Among 10 films that contain zinc, a crystal with an ionisation energy of 3.62 eV, within 0.04 eV, was sought. The ionisation energy was calculated for one candidate at a time with PBE+D3 in SIESTA 5.4.2.

The candidates and their band gaps, as obtained in earlier calculations, are as follows.

\begin{tabular}{lrrr}
\hline
candidate & crystal structure & film & band gap (eV) \\
\hline
ZnHg2Te3(010) & Imm2 & 13.8 Å & 0.92 \\
ZnSe(110) & zinc blende & 8.0 Å & 2.07 \\
MgZnTe2(11-20) & P3m1 & 8.8 Å & 2.45 \\
ZnSnO3(0001) & R-3 & 9.5 Å & 1.91 \\
MgZnSe2(11-20) & R3m & 8.3 Å & 2.45 \\
ZnCdTeSe(11-20) & R3m & 8.6 Å & 1.64 \\
Zn5Se3S2(110) & – & 10 Å, S at the surface & 1.95 \\
NaZnP(100) & P4/nmm & 6.0 Å & 0.47 \\
Zn5Se3O2(110) & – & 10 Å, O at the surface & 0.55 \\
Zn3Te2S(10-10) & – & 11 Å, S at the surface & 1.63 \\
\hline
\end{tabular}

Within films that contain zinc, earlier results link a larger band gap to a higher ionisation energy in most cases. The candidates were chosen on this basis.

For MgZnTe2(11-20), the first candidate, the calculated ionisation energy is 5.58 eV. Too high. Moving to a smaller band gap, the next candidate is ZnHg2Te3(010) (0.92 eV), which yields 4.96 eV. Since the value exceeds the target, NaZnP(100) was taken next because of its smaller band gap of 0.47 eV. The result is 3.62 eV. The result matches the target of 3.62 eV within the tolerance, so this is the crystal sought.